I searched 13 crystals of space group Pm for a mean nearest-neighbour distance of 2.4828 Å, with a tolerance of 0.0200 Å, calculating one candidate at a time with rev-vdW-DF2 in Quantum ESPRESSO 7.5. I started from the mean atomic mass, which is known for all candidates:

```
candidate	mean atomic mass (u)
Pb4TeSe2S	143.30
Ga3SbTe4Se2	99.93
HfTiTe2Se2	106.58
Ge2Bi3SbTe8	136.77
Sn4TeSe2S	99.06
Sc3Ge2BiTe8	107.85
Ge2Sn2TeS3	75.81
Sn4AsS2Cl	81.17
Ge4TeSe2S	76.02
MgPbSeS	85.63
HfSnTe2Se2	118.39
Ge2SeS	64.07
Ge3SnTe2Se2	93.72
```

I chose the next candidate using a trend from earlier results: for crystals of space group Pm, a higher mean atomic mass mostly means a larger mean nearest-neighbour distance.

1. The first candidate is Ge2Bi3SbTe8, and its mean nearest-neighbour distance comes out as 3.0169 Å.
2. This is too high, so a crystal with a lower mean atomic mass is next: Ge2SeS, with 64.07 u. It gives 2.4949 Å.

This is the one, and the search ends here.